Calculations with LDA in SIESTA 5.4.2 were used to find, among 11 crystals of three elements, one whose bulk modulus is 190.56 GPa, within 10.00 GPa. One candidate was calculated at a time.

From earlier calculations, the following values of mean nearest-neighbour distance are available for the candidates:

| candidate | structure | mean nearest-neighbour distance (Å) |
|---|---|---|
| ZrIn3N4 | Pm-3m | 2.3245 |
| GaInS2 | R3m | 2.4281 |
| TlCuTe2 | I-42d | 2.6290 |
| BaTiO3 | cubic perovskite | 2.1359 |
| Ga2RhRu | Heusler | 2.5752 |
| ZrMoN2 | P-6m2 | 2.1731 |
| GaBP2 | P-4m2 | 2.0982 |
| InAgO | P4/mmm | 2.2707 |
| PtSnS4 | P-3m1 | 2.4809 |
| VWN2 | P-3m1 | 2.0794 |
| Li2CuSb | F-43m | 2.6834 |

For crystals of three elements, a larger mean nearest-neighbour distance has been found in earlier results to go mostly with a lower bulk modulus. The choice was guided by this.

First, TlCuTe2 was calculated, with a result of 49.05 GPa.

To bring the result up, ZrIn3N4 was taken next, as its mean nearest-neighbour distance of 2.3245 Å is smaller. It gave 184.50 GPa.

This crystal is therefore the one that was looked for, and the search was ended there.